This section looks for an effective electron mass of 0.706 mₑ, to within 0.010 mₑ, among 10 crystals of space group P3m1. The effective electron mass of each candidate is computed separately with r2SCAN+rVV10 in VASP 6.6.1. The structures used here had been relaxed with rev-vdW-DF2 in a previous step.

The minimum direct gap of each candidate, known from earlier calculations, is listed below.

```
candidate    minimum direct gap (eV)
Ge2Sb2Se2S3                     0.34
AlB3P2N2                        0.85
Sn3Se5S                         1.08
GeBi3SbS7                       0.73
AlAsPN                          1.02
ZrSn3Se5S3                      1.22
PtAsF                           1.71
SnPb2Te2Se                      0.57
GeBi3SbSe7                      0.43
GeSn3Se5S3                      0.72
```

Among crystals of space group P3m1, a larger minimum direct gap has mostly gone with a larger effective electron mass in earlier results, and the search uses this as a guide.

Starting with GeBi3SbS7, the result is 0.254 mₑ.

The result falls short of the target. The next candidate therefore has a larger minimum direct gap: PtAsF (1.71 eV), which gives 0.710 mₑ.

This result lies within the tolerance, so this crystal is the one looked for.